I looked for the strain along [0001] under uniaxial stress at which Ti3Al2W3C4 (P3m1) has a volume per atom of 11.93 Å³, allowing 0.01 Å³ either way, and used PBEsol in VASP 6.6.1 for every run. The settings are limited to -1.6, -0.8, 0, +0.8 and +1.6 %, so any run has to use one of them.

My first run was at 0 %. It gave 12.02 Å³. The current value is too high. Stretching a crystal usually gives it more volume, so I chose -0.8 % as the next setting. It gave 11.97 Å³. Drawing a straight line through the last two results, I expected the target near -1.44 %. The closest setting I could use was -1.6 %, which gave 11.93 Å³. Since this lies within the tolerance, no further runs were needed. The search took three runs in total.